### The maximum zone-centre phonon frequency without LO shift of crystals that contain cadmium and the choice of a candidate

Calculations with PET-MAD-S 1.6 in UPET are made for one candidate after another, to find which of 10 crystals that contain cadmium has a maximum zone-centre phonon frequency without LO shift of 439.23 cm⁻¹ within 10.00 cm⁻¹.

The mean atomic mass is already known for each candidate and is listed below.

| candidate | structure | mean atomic mass (u) |
|---|---|---|
| CdS2 | Pa-3 | 59 |
| ZnCdHgTe3 | Imm2 | 127 |
| Be2Cd4Te5Se | Pmm2 | 99 |
| MgCdSe2 | P3m1 | 74 |
| Cd3Te2Se | P3m1 | 112 |
| Cd2HgTeS2 | P3m1 | 103 |
| CdSn3S4 | R-3m | 75 |
| Ta2CdMo | Heusler | 143 |
| Zn2Cd4Te5Se | Pmm2 | 108 |
| ZnCdW2O8 | P2 | 56 |

Among crystals that contain cadmium, a higher mean atomic mass has in earlier results mostly gone with a lower maximum zone-centre phonon frequency without LO shift. The search makes use of this. The calculation for ZnCdW2O8, the first candidate, gives a maximum zone-centre phonon frequency without LO shift of 875.60 cm⁻¹. As the value is above the target, Cd3Te2Se is tried next, having a higher mean atomic mass (112 u). It yields 175.76 cm⁻¹. Drawing a straight line through the two latest results gives a mean atomic mass of about 91 u. Be2Cd4Te5Se, with 99 u, is closest among those left and yields 439.94 cm⁻¹. This matches the target of 439.23 cm⁻¹ within the tolerance, so the search is complete.